# Identifying a crystal with the target density among crystals of space group P1

Among 9 crystals of space group P1, we look for one with a density of 8.8 g/cm³ within 0.1 g/cm³, calculating candidates one at a time with r2SCAN in VASP 6.6.1. The table gives the known mean atomic mass of each candidate.

| candidate | mean atomic mass (u) |
|---|---|
| Al2Cu2TeSeS2 | 56 |
| Li4Mg2Sn2SeS7 | 39 |
| Cu3SbS4 | 55 |
| Zr3HfSe8 | 90 |
| MgZnIn2Si2N6 | 38 |
| Zr3Si6Ge3N16 | 32 |
| La9Pd2Pt4 | 150 |
| Al3Ga2InSb6 | 89 |
| Zn4PC4N7 | 27 |

Earlier results for crystals of space group P1 show that those with a higher mean atomic mass mostly have a higher density, which guides the choice.

First, Li4Mg2Sn2SeS7 is calculated, giving 2.8 g/cm³. A higher mean atomic mass should raise the result, so La9Pd2Pt4 (150 u) is calculated next, giving 8.9 g/cm³. It is thus the crystal sought, identified after two runs.